The task: find the strain along [0001] under uniaxial stress that gives Al2O3 (R-3c) a maximum zone-centre phonon frequency without LO shift of 752.29 cm⁻¹, within 1.00 cm⁻¹. We calculate with PBEsol in VASP 6.6.1. Our data set gives results at -3, -2, -1 and 0 % only.

The search starts at 0 %, with a result of 734.24 cm⁻¹.

With the first run placed at the extreme end of the range and its result too low, the search could only move in one direction. -1 % was therefore tried next, giving 743.59 cm⁻¹.

Fit a straight line to the last two points. It predicts the target at about -1.9 %. At -2 %, the nearest setting, we obtain 752.17 cm⁻¹.

The result is within the tolerance, so no further run is needed.

For reference, the table collects all runs in order.

```
strain (%),"max. phonon at Γ, no LO shift (cm⁻¹)"
0,734.24
-1,743.59
-2,752.17
```